### Search among crystals that contain gallium for a target effective hole mass

We searched 11 crystals that contain gallium for one with an effective hole mass of 0.256 mₑ (within 0.030 mₑ). Candidates were calculated one after another with r2SCAN in the unnamed code.

Earlier calculations had given the minimum direct gap for every candidate, as shown in the following table.

```
candidate,structure,minimum direct gap (eV)
ScGa5N6,R3,2.64
Al2GaInSb4,P-4m2,0.86
GaAg2BS4,I-4,2.26
AlGa2Sb2As,C222_1,0.79
Al2Ga2As3P,P-4m2,1.61
ZnAl3GaCdO8,R3m,3.54
Be2GaCuS4,I-42m,2.80
Al2GaB2N5,R3m,4.08
Al2Ga3InAs6,P31m,0.90
AlGaCu2Te4,I-4,1.06
GaIn4P5,R3m,0.87
```

The choice followed earlier results for crystals that contain gallium, in which a larger minimum direct gap was mostly accompanied by a larger effective hole mass.

1. For ScGa5N6, the first candidate, the result was 0.555 mₑ.
2. This was too high, so a crystal with a smaller minimum direct gap came next: Al2Ga2As3P, whose minimum direct gap is 1.61 eV. It gave 0.236 mₑ.

Al2Ga2As3P met the target with 0.236 mₑ, after two runs.